I am looking for the biaxial strain in its plane at which the film height of ZrTiSn2S8 (single layer) comes to 2.93 Å (within 0.01 Å), using PET-OMat-S in UPET. For this question I am limited to the settings 0, +0.75, +1.5 and +3 %, and I cannot place runs between them.

I started at 0 %, which gives 2.95 Å.

Since the first value, taken at one end of the available settings, was too high, the remaining candidates all lie on a single side. Next comes +1.5 %, and it gives 2.90 Å.

Drawing a straight line through the last two results, I estimate the target at roughly +0.60 %. I ran the closest available setting, +0.75 %, and got 2.92 Å.

With that, the target of 2.93 Å is met within the tolerance, after three runs in total.